The mean nearest-neighbour distance was to come to 2.7524 Å, within 0.0500 Å, for one of 14 crystals of three elements. The candidates were calculated singly with rVV10 in VASP. For all candidates the mean atomic mass was known in advance:

```
candidate  structure  mean atomic mass (u)
Pb2SeS          P4mm                   131
CdSnO2          P4mm                    66
MnPS4           C2/m                    36
WMo3Te8        P-6m2                   124
AlB2As3         P3m1                    46
ZrMoS4         P-6m2                    53
W2SeS3          P3m1                    90
MoTeSe        P6_3mc                   101
MnH2O2          C2/m                    18
VCoSi           Pnma                    46
LiNO3            R3m                    14
CdSn3O4         P4mm                    67
HfSn3S8        P-3m1                    66
SrSnO2        Cmc2_1                    60
```

For crystals of three elements, a higher mean atomic mass had mostly gone with a larger mean nearest-neighbour distance in earlier results, and this was used to decide which candidate to try. For HfSn3S8, the first candidate, the mean nearest-neighbour distance came out as 2.6013 Å. The value was below the target. A higher mean atomic mass was needed, and W2SeS3, at 90 u, gave 2.4672 Å. Against the rule of thumb, W2SeS3 took the result further from the target. The mean atomic mass was clearly not the only factor, and the search continued. Since the value fell short of the target, WMo3Te8, with its higher mean atomic mass of 124 u, was taken next, giving 2.7710 Å. This one fell within the tolerance and was taken as the result of the search for 2.7524 Å.